### Search among films with (11-20) faces for a given ionisation energy

Which of 11 films with (11-20) faces has an ionisation energy of 5.928 eV, within 0.100 eV? The ionisation energy is calculated with PBE0@PBE in GPAW, one candidate at a time. Relaxation of the structures had been done with r2SCAN in advance.

The band gap of each candidate, taken from earlier calculations, is listed below.

```
candidate,crystal structure,film,band gap (eV)
Cs2O(11-20),R-3m,12.4 Å,2.749
CdTe(11-20),wurtzite,9.2 Å,2.972
GaInP2(11-20),R3m,8.0 Å,2.694
K4HgP2(11-20),R-3m,11.2 Å,1.847
KNO3(11-20),R3m,5.5 Å,6.338
NaInSe2(11-20),R-3m,7.9 Å,3.315
Ga3AlAs4(11-20),P3m1,10.0 Å,2.590
Zn2CdSe3(11-20),P3m1,6.1 Å,3.378
Al2GaAs3(11-20),P3m1,4.0 Å,3.254
Cd2TeSe(11-20),P3m1,8.9 Å,2.866
Al4SbAs2P(11-20),P3m1,6.1 Å,2.022
```

Previous results show that, for films with (11-20) faces, the band gaps and ionisation energies mostly rise together: a larger band gap goes with a higher ionisation energy. The choice was made accordingly. Starting with Zn2CdSe3(11-20), an ionisation energy of 6.728 eV is obtained. Since the result is too high, GaInP2(11-20) follows, its band gap being smaller at 2.694 eV. It gives 6.048 eV. By the linear estimate, the band gap should be about 2.573 eV. Nearest among the remaining crystals: Ga3AlAs4(11-20), 2.590 eV, giving 5.911 eV. This matches the target within the tolerance, and the search ends with this crystal.